Calculations with r2SCAN in the unnamed code locate the share of Si replaced by Ge that brings the volume per atom of FeSi (P2_13) to 12.289 Å³, within 0.100 Å³. Results are available solely for 0, 12.5, 50, 75 and 100 %.

A first calculation at 100 % yields 13.146 Å³. A value above the target at the outermost setting leaves settings on one side only. The next, 75 %, yields 12.333 Å³. As this lies within the tolerance, no further runs are needed. The search took two runs.